**Target band gap among crystals of space group P-4m2**

The search covers 12 crystals of space group P-4m2, with a target band gap of 0.87 eV and a tolerance of 0.09 eV. The band gap of one candidate at a time is calculated with revPBE in SIESTA. The table lists the volume per atom of the candidates, as obtained in earlier calculations.

| candidate | volume per atom (Å³) |
|---|---|
| Al2CuPt2Ir | 17.48 |
| Al2Ni2CuIr | 15.64 |
| HfTiO4 | 11.00 |
| Ba3Sr3Pb2S2 | 41.31 |
| ScNbO4 | 11.07 |
| ZnSiP2 | 19.92 |
| HfTiN2F2 | 11.10 |
| GaIn3Pt2 | 22.28 |
| SiGe2Sn | 26.81 |
| HfMoN2F2 | 11.39 |
| LaNbO4 | 13.13 |
| InBP2 | 18.60 |

As a guide, earlier data on crystals of space group P-4m2 show that the band gap is mostly smaller for those whose volume per atom is larger. First, HfMoN2F2 is calculated. Its band gap is 0.15 eV. This is below the target, so the next candidate has a smaller volume per atom: HfTiO4, with a volume per atom of 11.00 Å³. It gives 2.34 eV. With the result too high, the search turns to a larger volume per atom. HfTiN2F2, with 11.10 Å³, gives 2.21 eV. Outcome of the screening: no match. Expected range of volume per atom, from the results and the search rule: 11.10 Å³ to 11.39 Å³. Untried candidates in that range: none. Closest computed value: 0.15 eV, for HfMoN2F2.